Aim of this experiment: find the pressure that brings the volume per atom of TiVSi (R3m) to 15.099 Å³ (tolerance 0.060 Å³). Method: PBEsol, as implemented in VASP. For this question, only the settings 0, 3, 6 and 12 GPa are open to us in the runs.

Run 1 is made at 0 GPa. Result: 15.235 Å³. Known from physics: pressure lowers the volume per atom. With the current value too high, the search moves to 6 GPa and obtains 14.629 Å³.

The runs at 0 GPa and 6 GPa lie on either side of the target. A run at 3 GPa, between them, gives 14.917 Å³. Result of the search: no setting found. Neighbouring settings 0 GPa and 3 GPa give values on either side of the target of 15.099 Å³, and both are outside the tolerance. Closest setting: 0 GPa, at 15.235 Å³. Linear estimate for the target: about 1.3 GPa.